The candidates are 11 crystals that contain calcium. The goal is a band gap of 1.366 eV, within 0.100 eV. Each candidate is calculated separately with LDA in Quantum ESPRESSO 7.5. PBEsol was used for an earlier relaxation of the crystal structures.

The table below gives the known mean atomic mass of each candidate.

```
candidate,mean atomic mass (u)
Sr2CaMoO6 (I4/m),40.7
SrCaSb4O12 (P-31m),44.8
Ba3CaTa2O9 (P-3m1),63.9
CaH2CClO3 (C2/m),17.2
Ca2AsI (R-3m),70.5
SrCaF4 (P4/mmm),33.9
Ca2AsCl (P3m1),47.6
CaHgAs (P6_3/mmc),105.2
BaCaTi2O6 (P4/mmm),36.9
CaGe2 (I4/mmm),61.8
Ca3VAs2C (P-6m2),47.6
```

Among crystals that contain calcium, a higher mean atomic mass mostly goes with a smaller band gap. The search uses this to choose the next candidate.

The first candidate is SrCaF4. Its band gap comes out as 6.660 eV.

The result lies above the target. The search moves to a higher mean atomic mass. The next candidate is CaHgAs, with 105.2 u. It yields 0.000 eV.

The target is higher than this result. The next choice is Ca2AsI, whose mean atomic mass is lower, at 70.5 u. It gives 1.337 eV.

This crystal meets the tolerance. The search among candidates is complete.